We want to find the biaxial strain in the (001) plane that brings the volume per atom of Fe8Co7Ni (P4/mmm) to 11.78 Å³, within 0.01 Å³. The volume per atom is calculated with MACE-MPA-0, using MACE. The available settings are limited to -1, 0, +1 and +2 %, and no runs are possible between or beyond them.

The first run, at 0 %, gives 11.68 Å³.
So far the result is too low. It is known that stretching a crystal usually gives it more volume, and this points to +2 % as the next setting. That run gives 11.88 Å³.
The straight line through the last two points crosses the target at about +1.0 %. Running at +1 %, the closest available setting, gives 11.78 Å³.
The value falls within the tolerance of the target, which completes the search in three runs.

The runs discussed so far are summarized below, in the sequence in which they were performed.

| strain (%) | volume per atom (Å³) |
|---|---|
| 0 | 11.68 |
| 2 | 11.88 |
| 1 | 11.78 |